**Finding the biaxial strain in the (001) plane that gives Sr2TaRuO6 (P4/mmm) a chosen volume per atom**

Which biaxial strain in the (001) plane gives Sr2TaRuO6 (P4/mmm) a volume per atom of 13.044 Å³, within 0.020 Å³? To find out, we calculate the volume per atom with SevenNet-0 in SevenNet at several settings. The choice is restricted to -0.8, 0, +0.8 and +1.6 %, since these are the only settings at which a run can be made.

Starting at 0 %, we find 13.167 Å³. So far the value is too high. Physics gives a clear hint here: stretching a crystal usually gives it more volume. Following that hint, we move to −0.8 % and obtain 13.037 Å³. This result lies within the tolerance, which completes the search.